### Search for a wanted band gap among crystals that contain potassium

Which of 15 crystals that contain potassium has a band gap of 1.756 eV, within 0.200 eV? To answer this, the band gap is calculated with PBEsol in FLEUR MaX-R8.1 for one candidate after another. The calculations were performed on crystal structures previously relaxed with r2SCAN. The known mean atomic mass of all candidates is listed below.

\begin{tabular}{lrr}
\hline
candidate & structure & mean atomic mass (u) \\
\hline
K2CuSb & Cmcm & 65.88 \\
KIn6Cu4 & P-6m2 & 89.29 \\
K2BrCl & R-3m & 48.39 \\
Cs3KAu4 & Im-3m & 153.21 \\
CsKNb2O6 & R3m & 45.38 \\
KBiF4 & R-3m & 54.01 \\
KICl2 & R-3m & 59.22 \\
KNbO3 & cubic perovskite & 36.00 \\
K3Cu3As2 & R-3m & 57.22 \\
K2NiCl4 & P4/mmm & 39.81 \\
KMgBi & P4/nmm & 90.79 \\
KZn2 & cubic Laves & 56.62 \\
KSn2 & cubic Laves & 92.17 \\
KTaO3 & R-3 & 53.61 \\
K2Y2S3O & Pm & 46.02 \\
\hline
\end{tabular}

The selection is guided by a trend seen in earlier results for crystals that contain potassium: a higher mean atomic mass mostly comes with a smaller band gap.

We start with KSn2, which gives 0.000 eV. Since the value is too low, the next choice is KICl2, with a lower mean atomic mass of 59.22 u. The result is 2.026 eV. A linear estimate from the last two results places the target near a mean atomic mass of 63.61 u. The closest remaining candidate is K2CuSb (65.88 u), which gives 1.052 eV. The search stops here. Based on the results collected and the rule used for the search, the crystal we are looking for should have a mean atomic mass between 59.22 u and 65.88 u, but no candidate that has not yet been tried lies in that interval. The nearest value found was 2.026 eV, for KICl2.